For La2AlRuO6 (P4/mmm), the pressure is adjusted until the density comes to 7.275 g/cm³, within 0.010 g/cm³. The density is calculated with PET-MAD-S 1.6 in UPET 0.3.1. Runs are available only at 0, 1.5, 3 and 6 GPa.

Run one is at 0 GPa and gives 7.213 g/cm³. So far the result is too low. Because pressure raises the density, the search moved to 1.5 GPa. That run gave 7.269 g/cm³. This value lies close enough to the target of 7.275 g/cm³. The search is complete.